# Biaxial strain in the (001) plane as a control parameter for the minimum direct gap of Ga2TeSe (Ima2)

For Ga2TeSe (Ima2), the biaxial strain in the (001) plane is sought at which the minimum direct gap comes to 0.359 eV, with a tolerance of 0.005 eV. Each run is an r2SCAN calculation in VASP. Calculations are available only at -1.5, 0, +1.5 and +3 %.

At 0 %, the starting point, the value is 0.429 eV.

The value exceeds the target, but one run alone does not reveal the direction to go. A second run at -1.5 % gives 0.361 eV. This lies within the tolerance, and the search ends after two runs.